# Finding the biaxial strain in the (110) plane at which RbTiCuN2 (P-4m2) has a desired density

Using VASP 6.6.1 with PBEsol, we searched for the biaxial strain in the (110) plane that brought the density of RbTiCuN2 (P-4m2) to 4.498 g/cm³, within a tolerance of 0.010 g/cm³. Only the settings -1.6, -0.8, 0, +0.8 and +1.6 % were available for the calculations.

The starting point was 0 %, with a result of 4.561 g/cm³.

The result was too high, so the next setting was taken on the side indicated by the relation that stretching a crystal usually lowers its density. +1.6 % was then calculated, giving 4.438 g/cm³.

A linear estimate based on the last two runs gave about +0.82 %, and the next calculation was made at the nearest setting, +0.8 %. It gave 4.499 g/cm³.

The target of 4.498 g/cm³ was thus met within the tolerance, and no further runs were made.